To find which of 11 films with (11-20) faces has an electron affinity of 4.04 eV within 0.03 eV, I calculated the candidates one by one using SIESTA 5.4.2 at the PBE level. Before these calculations, I relaxed the crystal structures with PBEsol. The band gap of each candidate is known from earlier calculations and is listed in the following table.

| candidate | crystal structure | film | band gap (eV) |
|---|---|---|---|
| Al4GaSb4P(11-20) | R3m | 8.5 Å | 0.766 |
| InAlN2(11-20) | – | 8 Å, In at the surface | 1.111 |
| Ga3As2P(11-20) | P3m1 | 9.9 Å | 0.857 |
| GaIn2Sb3(11-20) | P3m1 | 4.5 Å | 1.155 |
| MgHgO2(11-20) | P3m1 | 8.4 Å | 1.035 |
| SiGeSn(11-20) | P3m1 | 8.3 Å, H-capped | 1.138 |
| CdHg2Te3(11-20) | P3m1 | 4.6 Å | 1.860 |
| In3SbAsP(11-20) | P3m1 | 4.3 Å | 1.579 |
| AlIn2Sb2As(11-20) | P3m1 | 8.8 Å | 0.931 |
| ScGaN2(11-20) | P3m1 | 5.0 Å | 1.598 |
| Al2GaIn2P5(11-20) | R3m | 4.0 Å | 2.034 |

Earlier results for films with (11-20) faces show that those with a larger band gap mostly have a smaller electron affinity, and I used this to guide the choice.

A first calculation for In3SbAsP(11-20) gave 3.40 eV.

This is too low, so I turned to a crystal with a smaller band gap: MgHgO2(11-20), whose band gap is 1.035 eV. It gave 4.45 eV.

A straight line through the last two results put the target at a band gap of about 1.247 eV. Of the remaining candidates, GaIn2Sb3(11-20) came nearest (1.155 eV) and gave 3.53 eV.

I estimated the required band gap at about 1.088 eV with a straight line through the last two points. InAlN2(11-20), at 1.111 eV, was the closest match left and gave 4.04 eV.

Its value matches the target of 4.04 eV within the tolerance, so this is the crystal I was looking for.